Consider 12 silver-doped crystals. Using SevenNet-0 in SevenNet 0.13.0, we calculate the substitution energy candidate by candidate until one reaches 0.99 eV within 0.10 eV.

The distance to the site's neighbours of every candidate is already known from earlier calculations, and the values are collected in the following table.

```json
[
  {"candidate": "Mg6AlSn", "crystal structure": "P-6m2", "defect": "Ag-doped, cell of 24 atoms", "mean distance to neighbours (Å)": 3.088},
  {"candidate": "In2S3", "crystal structure": "R-3c", "defect": "Ag-doped, cell of 40 atoms", "mean distance to neighbours (Å)": 2.683},
  {"candidate": "PdPtSi", "crystal structure": "half-Heusler", "defect": "Ag-doped, cell of 24 atoms", "mean distance to neighbours (Å)": 2.553},
  {"candidate": "Li5Tl2", "crystal structure": "R-3m", "defect": "Ag-doped, cell of 28 atoms", "mean distance to neighbours (Å)": 3.058},
  {"candidate": "Li3Al2Pd3", "crystal structure": "Pmm2", "defect": "Ag-doped, cell of 32 atoms", "mean distance to neighbours (Å)": 2.766},
  {"candidate": "FeRh", "crystal structure": "CsCl type", "defect": "Ag-doped, cell of 32 atoms", "mean distance to neighbours (Å)": 2.670},
  {"candidate": "In3Pd2", "crystal structure": "P-3m1", "defect": "Ag-doped, cell of 30 atoms", "mean distance to neighbours (Å)": 2.988},
  {"candidate": "RuB2", "crystal structure": "Pmmn", "defect": "Ag-doped, cell of 48 atoms", "mean distance to neighbours (Å)": 2.340},
  {"candidate": "LuInCu2", "crystal structure": "Heusler", "defect": "Ag-doped, cell of 32 atoms", "mean distance to neighbours (Å)": 2.847},
  {"candidate": "Pd", "crystal structure": "fcc", "defect": "Ag-doped, cell of 27 atoms", "mean distance to neighbours (Å)": 2.820},
  {"candidate": "TiSi", "crystal structure": "Pnma", "defect": "Ag-doped, cell of 32 atoms", "mean distance to neighbours (Å)": 2.741},
  {"candidate": "TiAlCu2", "crystal structure": "Heusler", "defect": "Ag-doped, cell of 32 atoms", "mean distance to neighbours (Å)": 2.701}
]
```

For silver-doped crystals, earlier results indicate that distance to the site's neighbours and substitution energy mostly run against each other. A larger distance to the site's neighbours tends to mean a smaller value of substitution energy, and we let this steer the search.

Beginning with Ag-doped Pd, we find -0.05 eV.

The value lies below the target, so the next candidate should have a smaller distance to the site's neighbours. We take Ag-doped FeRh, with 2.670 Å, and obtain 1.06 eV.

This crystal is therefore the one we were looking for.